Task: among 13 sheets that contain selenium, find one with an electron affinity of 4.698 eV ± 0.050 eV. Candidates are calculated one by one with PBE in GPAW 26.7.0. Relaxation of the structures had been done with PBE+D3(BJ) in advance.

Earlier calculations give the band gap of all candidates. They are collected in the following table.

| candidate | form | band gap (eV) |
|---|---|---|
| BiSbSe2I2 | single layer | 1.515 |
| Sc2CdSe4 | parallel, Se over a deeper Se | 1.282 |
| PtSe2 | 2 layers | 0.208 |
| HfPt3Se8 | 2 layers | 0.314 |
| WMoSe4 | 2 layers | 1.148 |
| Sb2Se3 | single layer | 0.854 |
| WMoSe2S2 | single layer | 1.546 |
| ZrSeS | single layer | 0.502 |
| HfSe2 | 5 layers | 0.284 |
| W2TeSe3 | 2 layers | 1.018 |
| SnSe2 | 2 layers | 0.683 |
| MoSe2 | turned 180°, Se over Mo | 1.107 |
| GeSn2Se6 | single layer | 0.480 |

Among sheets that contain selenium, earlier results indicate that a larger band gap mostly goes with a smaller electron affinity. The choice of candidates was guided by this.

The first candidate is BiSbSe2I2. Its electron affinity comes out as 4.466 eV.

This is too low, so a crystal with a smaller band gap is taken next: Sc2CdSe4, with 1.282 eV. It gives 4.141 eV.

Contrary to expectation, Sc2CdSe4 lies further from the target. So the band gap alone does not decide the outcome, and the search goes on. To raise the value, Sb2Se3 is calculated (band gap 0.854 eV, smaller): 4.111 eV.

The result for Sb2Se3 moved away from the target, against the rule of thumb. The band gap is therefore not all that counts. The search is continued. Since the result is too low, HfPt3Se8 follows, its band gap being smaller at 0.314 eV. It gives 4.706 eV.

The crystal sought is therefore this one. No further candidates were examined.